Adjusting the basal-plane product of resistivity and mean free path of CuAu (P4/mmm) by pressure

Calculations with r2SCAN in VASP are carried out at several settings of pressure in order to determine where the basal-plane product of resistivity and mean free path of CuAu (P4/mmm) reaches 7.667 ×10⁻¹⁶ Ω m², within 0.008 ×10⁻¹⁶ Ω m². The set of admissible settings is restricted to 0, 5, 10 and 20 GPa.

A first calculation is carried out at 20 GPa. It gives 7.575 ×10⁻¹⁶ Ω m². With the first run placed at the limit of the range and its value below the target, the choice of direction is fixed. The workflow proceeds to 10 GPa, for which the result is 7.671 ×10⁻¹⁶ Ω m². This value agrees with the target of 7.667 ×10⁻¹⁶ Ω m² within the tolerance, so no further run is required. The setting at which the value would equal 7.667 ×10⁻¹⁶ Ω m² exactly is, by interpolation, about 10.42 GPa.